The task is to find the biaxial strain in the (100) plane at which SiGe3O8 (P2) has a mean nearest-neighbour distance of 1.814 Å, to within 0.001 Å. The answer is sought through PET-OMAD-S calculations in UPET 0.3.1. The available runs are limited to the settings -2.25, -1.5, -0.75 and 0 %.

The search begins at 0 %, which gives 1.825 Å. The value so far is too high. Since stretching a crystal usually moves its atoms apart, the next setting is -0.75 %, which gives 1.820 Å. A linear estimate from the last two results places the target near -1.65 %. The closest setting that can be used is -1.5 %, which yields 1.814 Å. The search concludes at -1.5 %, where the value of 1.814 Å satisfies the target of 1.814 Å, after three runs.